Here we want to know what biaxial strain in the (001) plane brings the volume per atom of HfTiGe2 (Pmma) to 17.663 Å³, within a tolerance of 0.020 Å³. Each step is a calculation with PBE using GPAW. In this tutorial, the only settings we can run are -1.5, -0.75, 0, +0.75 and +1.5 %.

Starting at +0.75 %, the result is 17.787 Å³. So far the value is too high. Since stretching a crystal usually gives it more volume, the next setting should lie on the side this points to, so we try −0.75 %. It gives 17.540 Å³. From the last two runs, a linear estimate puts the target at roughly 0.00 %. We take 0 %, the nearest available setting, and obtain 17.670 Å³. This result is close enough to the target of 17.663 Å³, and the search stops here after three runs.